We screen 11 crystals that contain zirconium for a density of states near the Fermi level of 0.96 states/eV per atom, with a tolerance of 0.03 states/eV per atom. Each calculation uses BLYP in SIESTA 5.4.2 and treats a single candidate. Structural relaxation preceded these calculations and used PBEsol. The mean atomic mass is already known for every candidate, as listed below.

| candidate | mean atomic mass (u) |
|---|---|
| ZrTiN2 (P-6m2) | 42 |
| ZrNbSi4 (Amm2) | 49 |
| ZrAgTeSe (R3m) | 101 |
| ZrMoN2 (P-6m2) | 54 |
| ZrTiN2 (P4/mmm) | 42 |
| ZrNb2Re (P2/m) | 116 |
| ZrTi4N5 (C2/m) | 35 |
| ZrBr2 (fluorite) | 84 |
| ZrAl3 (I4/mmm) | 43 |
| ZrHfVSe6 (P3m1) | 88 |
| Zr7V (P-6m2) | 86 |

In earlier results for crystals that contain zirconium, a higher mean atomic mass usually accompanies a higher density of states near the Fermi level. Candidates are chosen with this in mind.

The search begins with ZrTiN2 (P4/mmm). Its density of states near the Fermi level is 0.41 states/eV per atom.

The result undershoots. A higher mean atomic mass should help, so we take Zr7V (86 u). It returns 0.99 states/eV per atom.

With this result inside the tolerance, the search identifies this crystal and stops.